# Dependence of the lattice parameter a of Ge2PbC (P3m1) on the pressure

For Ge2PbC (P3m1), the pressure is varied until the calculated lattice parameter a equals 3.2422 Å within 0.0010 Å. All runs use rev-vdW-DF2 in VASP. Calculations are available only at the settings 0, 0.5, 1, 1.5 and 2 GPa.

At 0 GPa, the first calculation yields 3.2482 Å. The value so far is too high. Since pressure usually shortens the lattice parameters, the next run used 1 GPa, which gave 3.2373 Å. From the last two runs, a linear estimate puts the target at roughly 0.55 GPa. At 0.5 GPa, the nearest setting available, the result is 3.2429 Å. This is close enough to the target of 3.2422 Å, and the search stops.

The following table summarizes every run in the order in which it was performed.

<table>
<tr><th>pressure (GPa)</th><th>a (Å)</th></tr>
<tr><td>0</td><td>3.2482</td></tr>
<tr><td>1</td><td>3.2373</td></tr>
<tr><td>0.5</td><td>3.2429</td></tr>
</table>